We want to find, among 14 crystals of space group P-1, one with a band gap of 4.38 eV (within 0.30 eV). Each candidate is calculated in turn using HSE06@PBE in GPAW 26.7.0. Before these calculations, the structures had been relaxed with a different method, PBEsol.

The mean atomic mass is already known for every candidate, as listed below.

| candidate | mean atomic mass (u) |
|---|---|
| Na2ZrSe3 | 62 |
| YNbO4 | 41 |
| La3SiI5 | 120 |
| CsKAs2F12 | 34 |
| Si4GeC | 33 |
| La3CI5 | 118 |
| La3GeI5 | 125 |
| SiGeSn2O8 | 39 |
| LaB2ClO4 | 32 |
| SrCdAs2O7 | 42 |
| In8SiGeO16 | 49 |
| KLi4NbO5 | 22 |
| Tl2SnSe3 | 127 |
| SrCaMg2O8 | 25 |

Earlier results show that, for crystals of space group P-1, those with a higher mean atomic mass mostly have a smaller band gap. The choice of candidates follows this.

1. The first candidate is In8SiGeO16, with a band gap of 2.66 eV.
2. This is too low. Going to a lower mean atomic mass leads to SrCaMg2O8, at 25 u, which gives 5.34 eV.
3. From a straight line through the two most recent results, the target should sit at a mean atomic mass of about 34 u. The best match left is CsKAs2F12 at 34 u, giving 7.84 eV.
4. CsKAs2F12 does not follow the rule of thumb: its result is further from the target. So other factors besides the mean atomic mass play a role. Since the result is too high, I moved to a crystal with a higher mean atomic mass, namely SrCdAs2O7 (42 u), which gives 4.31 eV.

That is within tolerance, so this crystal is the answer to the search.